Finding the strain along [010] under uniaxial stress that gives FeTe2 (Pnnm) a chosen density

Our task is to find the strain along [010] under uniaxial stress at which FeTe2 (Pnnm) has a density of 8.566 g/cm³, within 0.010 g/cm³. Calculations with PBEsol, run in VASP 6.6.1, will answer it. The choice is restricted to -2, -1, 0, +1 and +2 %, since these are the only settings at which a run can be made.

At 0 %, the starting point, the result is 8.452 g/cm³. So far the value is too low. Physics gives a clear hint here: stretching a crystal usually lowers its density. Following that hint, we move to −2 % and obtain 8.565 g/cm³. This is within the tolerance, and the search ends here after two runs.